We look for the biaxial strain in the (0001) plane that gives ZnS (P6_3mc) a density of 3.95 g/cm³, within 0.01 g/cm³. Each run is a PBE calculation in SIESTA. The available settings are -1.5, 0, +1.5 and +3 %. No other values can be used.

The first run is at 0 %. It gives 4.04 g/cm³.

With +3 % we get 3.88 g/cm³. We chose this setting because the last value was too high and stretching a crystal usually lowers its density.

A linear estimate from the last two runs gives about +1.7 %. The nearest setting available is +1.5 %. There we get 3.96 g/cm³.

That meets the target of 3.95 g/cm³. No more runs are needed.

The next table shows every run described above, in order.

```
strain (%)  density (g/cm³)
0                      4.04
3                      3.88
1.5                    3.96
```